Candidates from a set of 11 crystals that contain zinc are calculated in turn, with TASK in GPAW, until one has a band gap within 0.10 eV of 3.69 eV. Prior to the calculations, each structure was relaxed using HSE06. For all candidates, the mean atomic mass is known in advance. The values are as follows.

| candidate | structure | mean atomic mass (u) |
|---|---|---|
| ZnTe | wurtzite | 96.5 |
| ZnSnPbSe3 | P3m1 | 104.7 |
| ZnSiSb2 | I-42d | 84.2 |
| MgZn2CdS4 | I-42m | 49.5 |
| ZnO | wurtzite | 40.7 |
| ZnGeO3 | R-3 | 37.2 |
| Zn2AlCuTe4 | I-42m | 91.5 |
| Zn2InCuS4 | I-42m | 54.7 |
| Zn2AlCuTe4 | Ama2 | 91.5 |
| ZnS | wurtzite | 48.7 |
| ZnCu2SiTe4 | I-42m | 91.4 |

In earlier results for crystals that contain zinc, the mean atomic mass and the band gap mostly move in opposite directions: a higher mean atomic mass comes with a smaller band gap. The search uses this.

The first candidate is Zn2AlCuTe4 (Ama2). Its band gap comes out as 1.77 eV. The value lies below the target. Next comes ZnS, which has a lower mean atomic mass, namely 48.7 u, and gives 3.83 eV. The last two results, taken on a straight line, point to a mean atomic mass near 51.6 u. The next candidate is therefore MgZn2CdS4, at 49.5 u, which gives 3.75 eV. The target was 3.69 eV. This crystal meets it within the tolerance, so the search stops here.